Choosing the share of Sb replaced by As that gives Al3GaSb4 (P-43m) a wanted Debye temperature

At which share of Sb replaced by As does the Debye temperature of Al3GaSb4 (P-43m) come to 293.27 K, within 5.00 K? This is answered with calculations in VASP, using PBEsol. Runs can be carried out at 0, 25, 50, 75 and 100 % and at no other settings.

The first setting tried is 0 %. The calculation gives 273.62 K. The first run was made at a setting at one end of the range, and its value was too low, so only settings on one side remain. The next run therefore uses 50 %, which gives 311.69 K. The last two runs define a straight line. That line meets the target at about 26 %. The next run is at the nearest available setting, 25 %, and gives 291.46 K. This value, 291.46 K at 25 %, lies within the tolerance. The search ends here after three runs.